## Finding the right strain along the line at right angles to a shortest lattice vector under uniaxial stress for a target effective hole mass of GaTe (single layer)

For GaTe (single layer), which strain along the line at right angles to a shortest lattice vector under uniaxial stress brings the effective hole mass to 1.385 mₑ, give or take 0.020 mₑ? We find out by running PBE in GPAW. Calculations can be done at 0, +1.5, +3 and +6 % and at no other settings.

A first run at 0 % comes out at 1.783 mₑ.

We started at the edge of the range and landed too high. From here the search can only go one way, so we try +3 %. This gives 1.539 mₑ.

A straight line through the last two runs reaches the target at about +4.9 %. The nearest available setting is +6 %, and it gives 1.385 mₑ.

That is within the tolerance, so the search ends here after three runs.